The question here is at which biaxial strain in the (001) plane the mean nearest-neighbour distance of LuAlGa2O6 (Cm) reaches 1.8593 Å, to within 0.0010 Å. We answer it with PBE calculations in Quantum ESPRESSO. Any answer must be taken from the settings that can actually be run, which are -3, -1.5, 0, +1.5 and +3 %.

A first calculation at +3 % yields 1.8828 Å.

The value so far is too high. Since stretching a crystal usually moves its atoms apart, the next run moves to 0 %, which gives 1.8709 Å.

The linear estimate based on the last two results is about -2.9 %, so the next run is at -3 %, the nearest available setting. It gives 1.8593 Å.

That is within the tolerance, and the search is complete.